### Picking one of the crystals that contain gallium by its minimum direct gap

Among 12 crystals that contain gallium, we want one whose minimum direct gap is 1.198 eV, within 0.070 eV. The minimum direct gap comes from N12 calculations in VASP, one crystal at a time.

Here is the volume per atom for each candidate, taken from earlier calculations.

\begin{tabular}{lrr}
\hline
candidate & structure & volume per atom (Å³) \\
\hline
Ga2In2AsP3 & Pmm2 & 23.0 \\
GaAs & zinc blende & 22.5 \\
Ga3Fe & P4\_2/mnm & 15.3 \\
AgGaS2 & I-42d & 21.0 \\
GaN & rock salt & 9.2 \\
Ga3Ru & P4\_2/mnm & 17.2 \\
Ga3Os & P4\_2/mnm & 17.4 \\
Ga6AsN5 & P31m & 12.7 \\
AlGaAu2O4 & R-3m & 11.4 \\
GaAs & wurtzite & 22.5 \\
AlGaInN3 & P3m1 & 12.2 \\
AlGaInAs3 & P3m1 & 24.2 \\
\hline
\end{tabular}

Among crystals that contain gallium, the minimum direct gap is mostly smaller where the volume per atom is larger. This is known from earlier results. We choose candidates with it in mind.

First we calculate GaAs (wurtzite). Its minimum direct gap is 0.494 eV.

The result is too low, so we go to a smaller volume per atom. The next candidate is Ga3Os (volume per atom 17.4 Å³). We get 0.960 eV.

The linear estimate for the volume per atom is about 14.8 Å³. No crystal left matches it exactly. Ga3Fe comes closest with 15.3 Å³ and gives 0.636 eV.

The rule of thumb fails for Ga3Fe. Its result moved away from the target. So the volume per atom alone does not decide it. We go on. To bring the result up, we pick a crystal with a smaller volume per atom, namely AlGaAu2O4 at 11.4 Å³. The calculation gives 2.138 eV.

A linear estimate from the last two results gives a volume per atom of about 13.8 Å³. Among the crystals left, Ga6AsN5 is nearest, at 12.7 Å³. It gives 1.244 eV.

The search ends here, after five runs. This is the crystal we looked for.